# A target Debye temperature among crystals of space group Fm-3m

Here 14 crystals of space group Fm-3m are searched for a Debye temperature of 730.51 K, within 10.00 K, with one candidate at a time calculated by PET-MAD-S 1.6 in UPET 0.3.1. Values of the volume per atom for all candidates are available from earlier calculations and appear below.

| candidate | volume per atom (Å³) |
|---|---|
| In2SnF6 | 18.041 |
| Ba2ZnWS6 | 22.668 |
| K2PtCl6 | 26.192 |
| Cs2CdPbH6 | 17.400 |
| BaSrSn6 | 29.725 |
| AlRe3 | 14.434 |
| Rb2PtI6 | 40.474 |
| InCu7 | 12.694 |
| AlIr7 | 14.103 |
| Cs2PtCl6 | 30.678 |
| Cs2SnPbCl6 | 35.488 |
| CaSiF6 | 15.259 |
| Au7Sn | 18.411 |
| Sr2VAlO6 | 10.928 |

For crystals of space group Fm-3m, earlier results indicate that the Debye temperature is mostly lower where the volume per atom is larger. The search uses this as a guide. To begin with, Ba2ZnWS6 is calculated and yields 279.42 K. With the result below the target, Sr2VAlO6 is chosen for its smaller volume per atom of 10.928 Å³. It gives 725.73 K. The crystal thus meets the target within the tolerance, and the search ended.